### Screening crystals that contain oxygen by band gap

The aim is to find, among 15 crystals that contain oxygen, one with a band gap of 5.67 eV, within 0.10 eV. Candidates are calculated one by one with rSCAN in GPAW 26.7.0. All geometries come from an earlier relaxation with LDA. Known mean atomic mass of the candidates:

```
candidate,structure,mean atomic mass (u)
YAlO3,R-3c,32.78
GaPO4,P3_121,27.45
TaSbO5,Pm,54.67
LaYAl2O6,R32,37.78
BaSnO3,cubic perovskite,60.81
BaTiO3,Amm2,46.64
TiO2,I4_1/amd,26.62
ZrO2,P4_2/nmc,41.07
ScGaIn2O6,R3,44.03
Ga3InO6,R3,42.00
ScTaO4,P-4m2,48.32
Al2O3,R-3c,20.39
LuTaO4,P-4m2,69.99
YTaO4,P-4m2,55.64
TaGaO4,P3_121,52.44
```

For crystals that contain oxygen, earlier results link a higher mean atomic mass to a smaller band gap in most cases, which helps pick the next candidate.

1. For Al2O3, the first candidate, the band gap comes out as 7.30 eV.
2. The result exceeds the target, so a crystal with a higher mean atomic mass follows. YAlO3, with 32.78 u, gives 5.74 eV.

This crystal meets the target of 5.67 eV, and the search ends after two runs.